Among 8 films with (001) faces we look for a crystal whose electron affinity is 2.27 eV to within 0.10 eV. Each candidate is calculated separately with PBEsol, using VASP 6.6.1.

Earlier calculations have already determined the band gap of each candidate. These values are listed here.

| candidate | crystal structure | film | band gap (eV) |
|---|---|---|---|
| TeO2(001) | P4_32_12 | 5.6 Å | 1.05 |
| WPbO4(001) | I4_1/a | 11.9 Å | 2.92 |
| NbNO(001) | P2_1/c | 10.2 Å | 1.57 |
| InI(001) | Cmcm | 11.7 Å | 1.44 |
| RbBr(001) | rock salt | 17.0 Å | 4.23 |
| SrZnO2(001) | Pnma | 11.3 Å | 1.86 |
| Ba2ICl3(001) | – | 9 Å, I at the surface | 4.26 |
| PbS(001) | rock salt | 14.6 Å | 0.65 |

For films with (001) faces, earlier results suggest that a larger band gap usually comes with a smaller electron affinity, so the choice follows that trend. The first candidate is InI(001). Its electron affinity comes out as 3.67 eV. The result is above the target. The next candidate should have a larger band gap, and WPbO4(001) (band gap 2.92 eV) gives 4.17 eV. The result for WPbO4(001) does not follow the rule of thumb, since it is further from the target. The band gap is only part of the picture, and the search goes on. Since the value exceeds the target, we turn to a crystal with a larger band gap, Ba2ICl3(001) (4.26 eV). Its result is 2.20 eV. This matches the target of 2.27 eV within the tolerance. The crystal sought has been found.